At which number of layers does the minimum direct gap of GaSe (P-6m2) reach 1.23 eV, within 0.05 eV? We answer this with LDA calculations in GPAW 26.7.0. Only the settings 1, 2, 3 and 4 layers are available for runs.

Starting at 1 layer gives 2.29 eV. The first result, taken at an end of the range, was too high. This leaves only one direction open. Running with 3 layers gives 1.33 eV. The step helped but was too small. At 4 layers the result is 1.20 eV. The result lies within the tolerance, and the target of 1.23 eV is met after three runs.

The following table summarizes every run in the order in which it was performed.

```
layers  minimum direct gap (eV)
1                          2.29
3                          1.33
4                          1.20
```